This section searches for the thickness of a hydrogen-capped film with (001) faces at which Ge (diamond) has an electron affinity of 3.61 eV, within 0.02 eV. The runs use PBE in VASP. Results are available for 4.3, 5.8, 7.2 and 8.6 Å, and nowhere in between.

At 5.8 Å, the starting run gives 3.42 eV. At this point the value is too low. To find out which way to go, a run at 4.3 Å is added, and it gives 3.39 eV. The wrong way, then. A run on the opposite side, at 7.2 Å, gives 3.60 eV. Since this lies within the tolerance of the target, no further runs are needed.